Runs with MACE-MPA-0 in MACE are used to pin down the share of Zn replaced by Mg at which the lattice parameter a of ZnS (wurtzite) equals 4.0348 Å, to within 0.0100 Å. Only 0, 12.5, 50, 87.5 and 100 % are on offer as run settings.

At 0 % the calculation returns 3.8518 Å. Value too low on the first run, at the limit of the range. With only one side left to try, 12.5 % is the obvious next step. It returns 3.8768 Å. Drawing a straight line through the last two points puts the target near 92 %. We run the nearest available setting, 87.5 %, and get 4.0374 Å. That is within the tolerance of the target, so the search stops here after three runs.